# Density among crystals of space group F-43m

The question: which of 12 crystals of space group F-43m has a density of 4.431 g/cm³, within 0.300 g/cm³? The density is calculated with PBEsol in GPAW, for one candidate at a time. We start from the mean atomic mass, which is known for all candidates:

\begin{tabular}{lr}
\hline
candidate & mean atomic mass (u) \\
\hline
AlCdNiCu & 65.41 \\
CoCuAgSn & 87.26 \\
AgAu2Pt & 174.22 \\
Na2InPb & 92.00 \\
BaNaCeNbO6 & 48.93 \\
Sc4MnZnSe8 & 66.57 \\
FeCu6GeS8 & 47.89 \\
LaTiAlPbO6 & 51.70 \\
InCu2Au & 109.72 \\
Na4WMoO8 & 35.70 \\
MgZnRh4O8 & 44.95 \\
CeZrNi4 & 77.69 \\
\hline
\end{tabular}

Among crystals of space group F-43m, a higher mean atomic mass mostly goes with a higher density. We use this to choose the next candidate.

1. First up is MgZnRh4O8, with a result of 6.700 g/cm³.
2. That is too high. So we pick a crystal with a lower mean atomic mass: Na4WMoO8, whose mean atomic mass is 35.70 u. It gives 4.416 g/cm³.

So this crystal is the one sought. We stop here.